Which strain along [1-100] under uniaxial stress brings the density of NbReSe2S2 (P-6m2) to 6.944 g/cm³? We accept anything within 0.005 g/cm³. To find out, we run r2SCAN+D3(BJ) in VASP. Nothing between the listed points is computed. The available settings are -2, -1, 0, +1 and +2 %.

The search begins at 0 %, which gives 6.973 g/cm³. The value came out too high. What we know is that stretching a crystal usually lowers its density. So +2 % is the sensible next step. It gives 6.912 g/cm³. From a straight line through the last two runs, the target sits at roughly +1.0 %. Running at +1 %, the closest option, gives 6.947 g/cm³. That result falls inside the tolerance. The search ends here, with three runs in total.